Calculations with PBE+D3(BJ) in the unnamed code were used to find the share of Pb replaced by Sn at which the mean nearest-neighbour distance of PbO (P4/nmm) is 2.339 Å, within 0.005 Å. There are no runs outside 0, 25, 50, 75 and 100 %, so intermediate settings cannot be checked.

A first run at 50 % yields 2.255 Å. Too low. With a single point the direction is unknown, so a second run at 75 %: 2.247 Å.

Wrong direction. Going to the other side, at 0 %, gives 2.341 Å. This meets the target within the tolerance. Total: three runs. Interpolated between the runs, 2.339 Å exactly corresponds to about 1.2 %.